At which biaxial strain in the (001) plane does the band gap of SiO2 (rutile) reach 5.320 eV, within 0.030 eV? Calculations with PBE in SIESTA should answer this. The available settings are -3, -2, -1 and 0 %, and no others.

We start at 0 % and get 4.778 eV. Too low on the first run, at the edge of the range. Only one direction is left to search. With −1 %, the result is 4.951 eV.

The linear estimate from the last two runs is about −3.1 %. The closest available setting is −3 %, and it gives 5.301 eV. That is within the tolerance, so the search stops here.